# Finding the biaxial strain in the (001) plane at which TaNbRu2 (P4/mmm) reaches a target Fermi velocity

We wanted to find the biaxial strain in the (001) plane at which the Fermi velocity of TaNbRu2 (P4/mmm) came to 4.0 ×10⁵ m/s, within 0.1 ×10⁵ m/s, and answered this with PBEsol calculations in VASP 6.6.1. The available settings were 0, +0.75, +1.5 and +2.25 %, and no calculations were made between or beyond them.

We began at +2.25 % and obtained 3.4 ×10⁵ m/s. With the first run at the end of the available range and its result too low, every remaining candidate lay on one side. We took +1.5 % next and obtained 3.6 ×10⁵ m/s.

The linear estimate from the last two runs was about 0.00 %. The closest setting available was 0 %, and it gave 4.0 ×10⁵ m/s. The value was within the tolerance of the target, which ended the search.